We wish to know the biaxial strain in the (001) plane at which the mean nearest-neighbour distance of NiPd3Si2Ge2 (Pm) comes to 2.4074 Å, give or take 0.0005 Å. Calculations with PBEsol, carried out in VASP 6.6.1, will settle the question. The settings at which a run can be made are -1, 0, +1 and +2 %, and none besides.

A first calculation at +1 % yields 2.4048 Å.

As the current value is too low and stretching a crystal usually moves its atoms apart, the search moves to +2 %. This gives 2.4071 Å. This is within the tolerance, so the search stops here.